To find the biaxial strain in the (100) plane that brings the in-plane stress of TaInO4 (Cmmm) to −4.560 GPa (within 0.800 GPa), a series of PBE calculations was run in CP2K. Only the following settings can be checked: -2, -1, +1 and +2 %.

The first run, at +1 %, gives 3.840 GPa. So far the value is too high, and more stretching needs more tensile stress. On that basis −2 % is next. Outcome: −8.974 GPa.

The next setting comes from a straight line through the last two runs, which hits the target at roughly −1.0 %. Nearest available is −1 %, with −4.278 GPa. The result meets the target (−4.560 GPa) within tolerance. Search complete.